### Selection of crystals that contain ruthenium with a given elastic constant C12

Using MACE-MPA-0 in MACE, the elastic constant C12 of 12 crystals that contain ruthenium is calculated one candidate at a time until one lies within 5 GPa of 115 GPa.

The formation energy of each candidate, known from earlier calculations, is listed below.

| candidate | structure | formation energy (eV/atom) |
|---|---|---|
| Co2PdRu2Si10 | R3m | -0.337 |
| RuMoN2 | R-3m | 0.266 |
| TaRuPb2O6 | P4/mmm | -1.760 |
| CuAgIrRu | P3m1 | 0.203 |
| TiRuO4 | P-42_1m | -2.101 |
| Ni2RuSn | Heusler | 0.091 |
| PtRu7 | P-6m2 | 0.019 |
| NaLaRu2O6 | P4/mmm | -1.795 |
| AlCoCuRu | F-43m | -0.118 |
| NbRuMo | P3m1 | 0.013 |
| Ba2AlRuO6 | Fm-3m | -2.361 |
| AlInCo4Ru2 | R-3m | 0.064 |

Among crystals that contain ruthenium, a higher formation energy has mostly gone with a higher elastic constant C12 in earlier results, and the search uses this as a guide. For the first candidate, Ni2RuSn, the elastic constant C12 comes out as 197 GPa. This lies above the target. With its lower formation energy of -1.760 eV/atom, TaRuPb2O6 is calculated next and gives 116 GPa. With a result inside the tolerance, this is the crystal sought, found after two runs.